The search covers 11 crystals that contain manganese. Its aim is a density of states near the Fermi level of 0.56 states/eV per atom, within 0.02 states/eV per atom. Each step is one calculation with RPBE in VASP. The crystal structures had been relaxed beforehand with PBEsol.

The mean atomic mass of each candidate is already known. The table lists it.

| candidate | structure | mean atomic mass (u) |
|---|---|---|
| TiMnRh2 | Heusler | 77.2 |
| MnCo4Ni3 | P-4m2 | 58.3 |
| VMnP2 | Pmn2_1 | 42.0 |
| Mn2NiPdSb2 | R3m | 86.4 |
| MnSe | rock salt | 67.0 |
| Mn3Zn2Au | Cmmm | 82.1 |
| Mn2NiAuSb2 | R3m | 101.5 |
| LuMnRh2 | Heusler | 108.9 |
| MnCu3 | Pmmm | 61.4 |
| Mn3Ni2AgP3 | Amm2 | 53.7 |
| MnFe2Co | P4mm | 56.4 |

The choice of candidate follows a rule for crystals that contain manganese. In earlier results, a higher mean atomic mass mostly came with a lower density of states near the Fermi level. First, Mn2NiPdSb2 is calculated. It gives 0.26 states/eV per atom. The result falls short. Next comes MnCu3, with a lower mean atomic mass of 61.4 u. The calculation gives 0.54 states/eV per atom. This result meets the target of 0.56 states/eV per atom. The search ends with this crystal.